At what strain along [0001] under uniaxial stress does the mean nearest-neighbour distance of LiInO2 (R-3m) reach 2.2033 Å, to within 0.0005 Å? We answer this with calculations using PBEsol in VASP. Only the settings -1.5, -0.75, 0, +0.75 and +1.5 % can be computed. Intermediate values are not available.

A first calculation at +0.75 % yields 2.2080 Å.

It is known that stretching a crystal usually moves its atoms apart. With the present result too high, that points us towards 0 %, and the calculation there gives 2.2056 Å.

A linear estimate from the last two runs puts the target at roughly -0.72 %. The nearest setting we can use is -0.75 %, and there the result is 2.2032 Å.

This meets the target of 2.2033 Å within the tolerance, and the search ends after three runs.

All of the calculations discussed so far are summarised below, in the order in which they were made.

```
strain (%)  mean nearest-neighbour distance (Å)
0.75                                     2.2080
0                                        2.2056
-0.75                                    2.2032
```